### Which of the crystals that contain lithium comes closest to the wanted effective electron mass

This search runs through 13 crystals that contain lithium to find an effective electron mass of 0.375 mₑ, allowing 0.050 mₑ. Calculations with PW91 in GPAW 26.7.0 are done for one crystal at a time. Relaxation of the structures was done separately, with PBE, before the present calculations.

For each candidate, the band gap is already available from previous calculations.

| candidate | structure | band gap (eV) |
|---|---|---|
| Li2TaAsO6 | R3 | 2.67 |
| LiTaO3 | R3c | 3.76 |
| Li2TaSbO6 | R3 | 2.97 |
| Li3SbAs2O6 | C2/m | 0.58 |
| Li2HfMoO6 | C2 | 2.60 |
| NaLiPtH4 | I-4m2 | 2.13 |
| Li2TaCo3O8 | R-3m | 0.95 |
| Li2PtH4 | I4/mmm | 1.82 |
| LiHf2BiO6 | C2/m | 3.22 |
| Li16Ta2N8O | R-3 | 3.43 |
| LiAg3Br2Cl2 | P4mm | 0.83 |
| BaLi2SnSe4 | I-42m | 1.59 |
| Li2ZnO2 | P2_1/c | 2.34 |

Previous results for crystals that contain lithium relate the two properties. Those with a larger band gap mostly have a larger effective electron mass, and this directs the choice.

For the first candidate, Li16Ta2N8O, the calculated effective electron mass is 0.811 mₑ.

The value lies above the target. Next comes Li2TaSbO6, which has a smaller band gap, namely 2.97 eV, and gives 0.685 mₑ.

The last two results, taken on a straight line, point to a band gap near 1.84 eV. The next candidate is therefore Li2PtH4, at 1.82 eV, which gives 0.363 mₑ.

This is the crystal sought. The search ends after three runs.